**Screening crystals that contain lead for band gap**

Exercise: which of 12 crystals that contain lead has a band gap of 3.0 eV, within 0.2 eV? The band gap is calculated one candidate at a time with rSCAN in GPAW 26.7.0. All structures had been relaxed with PBE before these calculations were made. The table lists the known mean atomic mass of every candidate.

| candidate | mean atomic mass (u) |
|---|---|
| WPb3S6 (Fm-3m) | 99.8 |
| GePb (I-4m2) | 139.9 |
| BaTi2PbO6 (R3m) | 53.6 |
| Tl2SnPbI6 (P4/m) | 149.6 |
| ZrTiPb2O6 (R3m) | 64.9 |
| Tl2SnPbICl5 (Pmmm) | 103.9 |
| Ca3PbF8 (Pm-3m) | 40.0 |
| CsPbI3 (P4/mbm) | 144.2 |
| Ti2SnPbSe6 (P4/mmm) | 89.5 |
| Ba3PbF8 (Pm-3m) | 64.3 |
| Si5Ge3Pb4 (P3m1) | 98.9 |
| SnPb (I-4m2) | 163.0 |

Among crystals that contain lead, a higher mean atomic mass mostly goes with a smaller band gap, according to earlier results. The search uses this rule. For WPb3S6, the first candidate, the calculation gives 0.0 eV. This is too low, so a crystal with a lower mean atomic mass is tried next: Ca3PbF8, whose mean atomic mass is 40.0 u. It gives 5.4 eV. From the last two results, a linear estimate gives a mean atomic mass of roughly 66.6 u. Among the candidates left, ZrTiPb2O6 is nearest with 64.9 u. The result is 3.0 eV. The condition is satisfied, and the search is complete after three runs.